The search concerns 11 crystals that contain vanadium, of which one with a degree of spin polarisation near the Fermi level of 62.26 % (within 3.00 %) is wanted. Each degree of spin polarisation near the Fermi level is calculated separately with MS2 in VASP. Prior to these calculations, the structures had been relaxed with PBEsol. The mean atomic mass of each candidate is already known and is listed below.

\begin{tabular}{lrr}
\hline
candidate & structure & mean atomic mass (u) \\
\hline
Nb2VC & P6\_3/mmc & 62 \\
La2VFeS6 & Fm-3m & 58 \\
VMnP2Br2 & Pm & 55 \\
La2VCuO6 & P4/mmm & 49 \\
TiVCd3Cu3 & P4mm & 78 \\
VCuTeO & P4/nmm & 65 \\
NbVSe4 & Cmmm & 77 \\
TaVO4 & Cmmm & 49 \\
TiVO4 & Cmmm & 27 \\
VMnBi2Br2 & Pm & 114 \\
VMnAs & P4/nmm & 60 \\
\hline
\end{tabular}

Earlier results for crystals that contain vanadium show that a higher mean atomic mass mostly goes with a lower degree of spin polarisation near the Fermi level. This is used to guide the choice. As the first candidate, VMnAs is calculated, and its degree of spin polarisation near the Fermi level comes out as 9.58 %. Too low a value is obtained, so the search moves to a lower mean atomic mass. For TiVO4, with 27 u, the result is 100.00 %. The value lies above the target. The next candidate, La2VFeS6, has a higher mean atomic mass (58 u) and yields 99.25 %. No crystal was found. To reach 62.26 %, a mean atomic mass between 58 u and 60 u would be required according to the results and the search rule, and no untried candidate has one. The value for La2VFeS6, 99.25 %, came closest.